# Identification of a crystal with the required formation energy among crystals of four elements

The formation energy is calculated with PBEsol in VASP for one candidate at a time, until one of 16 crystals of four elements gives −0.932 eV/atom within 0.090 eV/atom.

Known values of the mean atomic mass for all candidates are as follows.

```
candidate    structure  mean atomic mass (u)
NiAg11Sn3Sb         Pm                   108
Hg3Pb2SeS4        Imm2                   122
Ga2In4As5P          C2                    84
LiAl2AgO4        P-6m2                    29
ScInW2O8         P-3m1                    55
KHf2FeO6          Amm2                    55
Ta5CrSi3C3          Cm                    90
ZrTiV2O8          C222                    31
Al2Cu2TeS3          C2                    51
Zr2NiPtGe2       P-4m2                    97
TaNbTl6Se8       P-43m                   133
ZrNbPb2O6         I4mm                    69
GaAgAsBr            Cc                    83
CoPd2PtGe4          Pm                    95
AlSbSe2O2         Cmmm                    56
Hf2Ti2TaN5        Imm2                    70
```

Among crystals of four elements, a higher mean atomic mass has mostly been found together with a higher formation energy in earlier calculations, and the search is guided accordingly.

First, ScInW2O8 is calculated. Its formation energy is −2.300 eV/atom. Too low. A higher mean atomic mass is chosen next, that of Zr2NiPtGe2 (97 u), which yields −0.920 eV/atom. The search among the crystals ends here, since this one fulfils the condition.